Among 10 crystals that contain sodium, we look for one with a bulk modulus of 16.48 GPa, within 2.00 GPa. Each candidate is calculated in turn, using PBE in GPAW. For reference, the table below lists the volume per atom of every candidate, taken from earlier calculations.

| candidate | volume per atom (Å³) |
|---|---|
| NaCuF2 (P4/mmm) | 12.4 |
| Cs2NaYF6 (Fm-3m) | 19.4 |
| NaCuCl2 (P4/mmm) | 19.5 |
| Na2InTl (F-43m) | 26.8 |
| NaCuBr2 (P4/mmm) | 23.0 |
| K3NaSe2 (P-4m2) | 35.6 |
| NaCuI2 (P4/mmm) | 28.5 |
| KNaH2 (P4/mmm) | 18.8 |
| NaZnH3 (cubic perovskite) | 10.0 |
| NaInF4 (R-3m) | 13.3 |

The choice is guided by what earlier results show for crystals that contain sodium, namely that a larger volume per atom mostly comes with a lower bulk modulus. We start with NaCuCl2, whose bulk modulus comes out as 37.68 GPa. Too high. The next candidate, NaCuI2, has a larger volume per atom (28.5 Å³) and gives 25.89 GPa. That is too high, so next we take a crystal with a larger volume per atom: K3NaSe2, whose volume per atom is 35.6 Å³. It gives 17.57 GPa. So this crystal is the answer, matching 16.48 GPa closely enough.